Goal of this workflow: a volume per atom of 18.235 Å³ (within 0.008 Å³) for Si4Ge3C (Amm2), reached by adjusting the strain along [010] under uniaxial stress. Each run is a PBEsol calculation in Quantum ESPRESSO. Calculations are possible at -1, -0.5, 0, +0.5 and +1 %, and at no other settings.

The first run, at 0 %, gives 18.276 Å³. So far the value is too high, and stretching a crystal usually gives it more volume. That points to -0.5 % as the next setting, and it gives 18.234 Å³. This is within the tolerance of the target, so the search stops here.